The task is to find the biaxial strain in the (010) plane at which the volume per atom of Al2O3 (Pna2_1) reaches 9.12 Å³, within 0.03 Å³. PET-OMat-S calculations in UPET provide the answer. The available runs cover -2.4, -1.2, 0, +1.2 and +2.4 % and no settings in between.

We start at +1.2 % and obtain 9.39 Å³. The current result is too high, and stretching a crystal usually gives it more volume. The search therefore tries 0 % next and obtains 9.25 Å³. From the last two runs, a linear estimate gives about -1.1 %. The closest setting is -1.2 %, and it gives 9.12 Å³. That result meets the tolerance, and the search ends after three runs.

For reference, the table lists each run described above in order of execution.

| strain (%) | volume per atom (Å³) |
|---|---|
| 1.2 | 9.39 |
| 0 | 9.25 |
| -1.2 | 9.12 |